# Pressure as a control parameter for the lattice parameter a of In6GeS (P-6m2)

The question addressed here is at which pressure the lattice parameter a of In6GeS (P-6m2) reaches 4.7837 Å, within 0.0040 Å. It is answered by MACE-MPA-0 calculations in MACE 0.3.16. The available runs are restricted to 0, 0.5, 1, 1.5 and 2 GPa, and no intermediate settings can be computed.

The initial run is made at 0 GPa and yields 4.8596 Å. The current value is too high. It is known that pressure usually shortens the lattice parameters. The search therefore moves to 0.5 GPa, which yields 4.8373 Å.

Linear estimation from the last two results places the target near 1.70 GPa. The closest setting available is 1.5 GPa, where the value is 4.8006 Å. A linear estimate from the last two runs gives about 1.96 GPa. Since 2 GPa is the nearest available setting, it is used next, yielding 4.7852 Å. Since this is within the tolerance, the search terminates here, having required four runs.